The search covers 8 crystals that contain gadolinium and looks for a volume per atom of 13.772 Å³ ± 0.300 Å³. Each candidate gets its own PET-OMat-S+D3(BJ) calculation in UPET.

The table gives the known mean atomic mass of each candidate.

```
candidate  structure  mean atomic mass (u)
LaGdO3          P3m1                 68.83
RbGdS2          R-3m                 76.71
Gd2O3         P6/mmm                 72.50
GdYO3           P3m1                 58.83
LiGdSe2         R-3m                 80.53
Gd2SO2         P-3m1                 75.71
Gd2O3          P-3m1                 72.50
GdScAlN3        Imm2                 45.20
```

The choice follows a trend seen in earlier results for crystals that contain gadolinium. Those with a higher mean atomic mass mostly have a larger volume per atom.

The search begins with LiGdSe2, whose volume per atom is 22.480 Å³. Since the value is too high, we choose LaGdO3, whose mean atomic mass is lower at 68.83 u. Its result is 15.187 Å³. The result exceeds the target. We move to a lower mean atomic mass and pick GdYO3 (58.83 u), which gives 13.785 Å³. The result matches the target of 13.772 Å³ within the tolerance. This is the crystal the search looks for.